Selecting from crystals of space group P2/c by formation energy

Which of 12 crystals of space group P2/c has a formation energy of −1.906 eV/atom, within 0.040 eV/atom? The formation energy is calculated for one candidate at a time with PBE+U in VASP.

The table below lists the volume per atom of the candidates, as obtained in earlier calculations.

```json
[
  {"candidate": "NaCoW2O8", "volume per atom (Å³)": 12.22},
  {"candidate": "CsV2FeO7", "volume per atom (Å³)": 14.20},
  {"candidate": "KV2NiO7", "volume per atom (Å³)": 12.56},
  {"candidate": "Rb2V2OF10", "volume per atom (Å³)": 18.45},
  {"candidate": "CsV2CoO7", "volume per atom (Å³)": 13.57},
  {"candidate": "Cs2V2OF10", "volume per atom (Å³)": 20.23},
  {"candidate": "KV2CoO7", "volume per atom (Å³)": 12.34},
  {"candidate": "NiWO4", "volume per atom (Å³)": 11.21},
  {"candidate": "NaVW2O8", "volume per atom (Å³)": 12.41},
  {"candidate": "K2VCrF8", "volume per atom (Å³)": 15.23},
  {"candidate": "K2V2OF10", "volume per atom (Å³)": 16.68},
  {"candidate": "MnWO4", "volume per atom (Å³)": 12.19}
]
```

The choice of the next candidate follows a tendency seen in earlier results for crystals of space group P2/c, where a larger volume per atom mostly goes with a lower formation energy. We start with Rb2V2OF10, which gives −2.969 eV/atom. Since the result is too low, the next candidate should have a smaller volume per atom. We choose MnWO4, with 12.19 Å³, and obtain −2.230 eV/atom. With the result below the target, we continue with NiWO4, whose volume per atom is smaller at 11.21 Å³. It gives −1.925 eV/atom. This value agrees with the target of −1.906 eV/atom within the tolerance, so this crystal is the one looked for.